For FePt3 (P4/mmm), we look for the biaxial strain in the (001) plane that gives a mean nearest-neighbour distance of 2.7529 Å within 0.0004 Å. The mean nearest-neighbour distance is calculated with PBE, using VASP. For this question, the set of allowed settings is fixed: 0, +1.2, +2.4 and +3.6 %.

We start at +2.4 %. The result is 2.7499 Å. The result is too low, and one point does not give a direction. A second run at +1.2 % gives 2.7528 Å. The result meets the target of 2.7529 Å within the tolerance. The search stops here.